# How the volume per atom of YPbPS (P4/mmm) depends on biaxial strain in the (001) plane

For YPbPS (P4/mmm), I searched for the biaxial strain in the (001) plane that gives a volume per atom of 25.5 Å³, within 0.1 Å³. The runs used SevenNet-0 in SevenNet. I can only run it at -1.2, 0, +1.2 and +2.4 %.

Starting at 0 %, I got 24.5 Å³. The current value is too low. The relevant fact here is that stretching a crystal usually gives it more volume. Following it, the next setting is +2.4 %. That run gives 25.5 Å³. That is close enough to the target of 25.5 Å³, and I stopped there.